Screening crystals of three elements for a target band gap

To find a crystal among 11 crystals of three elements whose band gap equals 1.172 eV within 0.100 eV, we calculated the band gap candidate by candidate using PBEsol in VASP.

The candidates and their mean nearest-neighbour distance, taken from earlier calculations, are summarised in the following table.

```
candidate     structure  mean nearest-neighbour distance (Å)
Mg2Sn3O5           Imm2                                1.998
CaGe6N8            Imm2                                1.865
TaAl3Cu2           P4mm                                2.625
SnCO4                Cc                                1.488
MnWSi2             Amm2                                2.392
Ag3SbS3             R3c                                2.418
NbRuBi     half-Heusler                                2.699
Hf3GeO8              Cm                                1.971
CoNi6Pd            R-3m                                2.371
Mn6CoMo           P-6m2                                2.430
Cs2SiP2            Ibam                                2.750
```

Among crystals of three elements, earlier results indicate that a larger mean nearest-neighbour distance is mostly accompanied by a smaller band gap. This relation was used to select the next candidate. For the first candidate, CaGe6N8, we obtain a band gap of 2.923 eV. The value exceeds the target, and we therefore selected Ag3SbS3, whose mean nearest-neighbour distance of 2.418 Å is larger. Its calculation gives 0.415 eV. Going by a linear estimate through the last two results, the target lies at a mean nearest-neighbour distance near 2.251 Å. Among the remaining crystals, CoNi6Pd is closest with 2.371 Å, and it gives 0.000 eV. Unexpectedly in light of the rule of thumb, CoNi6Pd brings the value further from the target, implying that more than the mean nearest-neighbour distance is involved. We then continued the search. As the value lies below the target, the search continued with Mg2Sn3O5, which has a smaller mean nearest-neighbour distance of 1.998 Å and gives 1.234 eV. This crystal is therefore the one sought, and the search ended after four runs.